Calculations with PBEsol in the unnamed plane-wave code seek the share of Te replaced by S at which the lattice parameter a of Zn2TeSe (P2) equals 7.118 Å, within 0.020 Å. Calculations are available only at 0, 33.3, 66.7 and 100 %.

The search starts at 100 %. This gives 6.654 Å. A result that is too low at an extreme setting leaves settings on one side only. The search therefore continued with 33.3 %. This run gave 7.001 Å. A linear estimate from the last two runs puts the target near 11 %. The closest setting is 0 %, which gives 7.110 Å. This is close enough to the target. The search took three runs in all.